Which of 11 crystals that contain hafnium has a density of 6.212 g/cm³, within 0.100 g/cm³? The density is calculated with PBEsol in VASP 6.6.1, one candidate at a time. The table gives the mean atomic mass of every candidate, already known before the search.

```
candidate    structure  mean atomic mass (u)
ZrHf2Al3Ni3       Amm2                    78
KHf2BiO6        P4/mmm                    70
Mg2HfTiO6           R3                    37
HfZn4SnO8         P2/m                    49
HfTiSi4           Amm2                    56
HfV2SiC4          P3m1                    45
Zr2Hf2TiN5        R-3m                    66
SrHfCuO4          I4mm                    56
HfSiSn2O8         Pmmm                    48
HfTa2CN2          P3m1                    97
HfZn2Ga         P4/mmm                    95
```

In earlier results for crystals that contain hafnium, a higher density was mostly found together with a higher mean atomic mass. This steers the choice.

The first crystal calculated is SrHfCuO4, giving 7.691 g/cm³. The value is too high, so the next pick has a lower mean atomic mass. HfSiSn2O8, with 48 u, gives 7.035 g/cm³. From a linear estimate the target should lie at a mean atomic mass of about 38 u. The nearest candidate still untried is Mg2HfTiO6, at 37 u, which gives 5.727 g/cm³. The last two results, joined by a straight line, meet the target at a mean atomic mass of about 41 u. Of the remaining crystals, HfV2SiC4 (45 u) is closest. It gives 6.277 g/cm³. This is the crystal sought (target 6.212 g/cm³). Search stopped after four runs.